At which share of Ge replaced by Sn does the volume per atom of SiGe3O8 (P2/m) come to 10.4 Å³, within 0.1 Å³? We answer this with rigid-ion Morse calculations in LAMMPS. Calculations are available only at 0, 33.3, 66.7 and 100 %.

Starting at 0 %, we obtain 9.1 Å³. Starting from an extreme setting, the first run fell short of the target. With one side of the range excluded, 33.3 % was chosen next and gave 9.7 Å³. The linear estimate from the last two runs places the target near 72 %. We run at 66.7 %, the closest available setting, and obtain 10.4 Å³. The target of 10.4 Å³ is thus met within the tolerance, and the search stops here.